The minimum direct gap of 12 crystals that contain antimony is computed candidate by candidate at the HSE06 level in VASP 6.6.1 until a value of 0.648 eV within 0.030 eV is obtained. Prior to these calculations, all structures were relaxed with rev-vdW-DF2.

Known values of the mean atomic mass are given for all candidates in the following table.

```
candidate,mean atomic mass (u)
GaGe2SbSe5 (P3m1),81.3
BiSbTe2Se (R3m),133.0
InGe2SbS5 (P3m1),60.2
AlGe2SbS5 (P3m1),50.5
GeBiSbTe4 (C2/m),130.5
PbSb2Te4 (R-3m),137.3
ScGe2SbS5 (P3m1),52.5
SnBiSbSe4 (R3m),109.3
GeBiSbSe4 (R3m),102.8
VSn2SbO6 (Amm2),50.6
Sc2GeSb2Se7 (P-3m1),79.9
Ge2Sb2Se2S3 (P3m1),71.4
```

Candidates are selected on the basis that, for crystals that contain antimony, earlier results mostly link a higher mean atomic mass with a smaller minimum direct gap.

1. GeBiSbTe4 is calculated first and gives 0.712 eV.
2. The value exceeds the target, so a candidate with a higher mean atomic mass is chosen. For PbSb2Te4 (137.3 u), 0.434 eV is obtained.
3. A linear estimate from the last two results puts the target near a mean atomic mass of 132.1 u. The nearest remaining candidate, BiSbTe2Se, with 133.0 u, yields 0.632 eV.

With this value, the target of 0.648 eV is reached, and this crystal was taken as the answer after three runs.